Of 16 crystals of space group R3, we looked for one with a band gap of 1.7 eV to within 0.2 eV, calculating the band gap with r2SCAN+rVV10 in VASP for one candidate at a time. The geometries used here came from an earlier relaxation with PBEsol.

For guidance, the mean atomic mass was already available for every candidate, as listed.

```
candidate   mean atomic mass (u)
Co3RuSi3Ge                 54.34
HfZn2SnO6                  52.40
FeRuBi2O6                  67.09
Ce2SnPbO6                  70.21
InFe3O6                    37.83
Mg2TiGeO6                  26.51
Ta3MoO6                    73.48
Mg2SiGeSe6                 62.32
MgCdGeSnO6                 42.40
NaLiTaNbO6                 39.98
ScFe2BiO6                  46.16
NaLiNb2O6                  31.17
Hf3Ge3N8                   61.82
Co3PdSi4                   49.44
BaFe2SnO6                  46.37
Hf3Si3N8                   52.27
```

We relied on a trend seen earlier for crystals of space group R3, where those with a higher mean atomic mass mostly had a smaller band gap.

The first candidate was FeRuBi2O6, with a band gap of 0.0 eV. This was too low, so the next candidate had a lower mean atomic mass: HfZn2SnO6, at 52.40 u. It gave 3.3 eV. The linear estimate pointed to a mean atomic mass of about 59.52 u. Among the remaining candidates, Hf3Ge3N8 was nearest with 61.82 u, and it gave 1.6 eV. This crystal was the one sought, which ended the search.